Nb2Se5 (I4/mmm): reaching a set density by adjusting pressure

The question for Nb2Se5 (I4/mmm) is at which pressure its density reaches 4.06 g/cm³, within 0.10 g/cm³. I am answering it with PBEsol calculations in Quantum ESPRESSO. I can only run calculations at the following settings: 0, 2, 4 and 6 GPa.

At 2 GPa I get 3.71 g/cm³.

The value so far was too low. Since pressure raises the density, I moved to 6 GPa, on the side this points to, and obtained 5.63 g/cm³.

With the target bracketed by 2 GPa and 6 GPa, I chose 4 GPa between them. The result is 4.02 g/cm³.

This result lies within the tolerance, and I ended the search at this point.